Matching a wanted elastic constant C33 within crystals of space group P-6m2 that contain carbon

We search 14 crystals of space group P-6m2 that contain carbon for an elastic constant C33 of 212.32 GPa, within 20.00 GPa. Each candidate is calculated in turn with PET-MAD-S 1.6 in UPET.

Earlier calculations provide the formation energy for each candidate, as listed in the table.

<table>
<tr><th>candidate</th><th>formation energy (eV/atom)</th></tr>
<tr><td>LiIn2TlC2</td><td>0.315</td></tr>
<tr><td>Ti4AlBiC2</td><td>−0.714</td></tr>
<tr><td>Ti4InSbC2</td><td>−0.829</td></tr>
<tr><td>KIn2TlC2</td><td>0.746</td></tr>
<tr><td>TaNb2CN2</td><td>−1.085</td></tr>
<tr><td>Ti4InSnC2</td><td>−0.833</td></tr>
<tr><td>Ba2Ag2SeC</td><td>−0.178</td></tr>
<tr><td>Li6SeC</td><td>−0.312</td></tr>
<tr><td>TaRuWC</td><td>−0.241</td></tr>
<tr><td>Al3InC3</td><td>0.202</td></tr>
<tr><td>TaNbRuC</td><td>−0.478</td></tr>
<tr><td>Ba2Ag2CS</td><td>−0.188</td></tr>
<tr><td>NaIn2TlC2</td><td>0.759</td></tr>
<tr><td>Na6SeC</td><td>0.040</td></tr>
</table>

The choice follows a trend seen in earlier results for crystals of space group P-6m2 that contain carbon. Those with a higher formation energy mostly have a lower elastic constant C33. The search begins with Ba2Ag2CS, which gives an elastic constant C33 of 26.73 GPa. This lies below the target. We therefore try Ti4AlBiC2, whose formation energy is lower, at −0.714 eV/atom. Its result is 226.04 GPa. This is the crystal that was looked for. The search took two runs.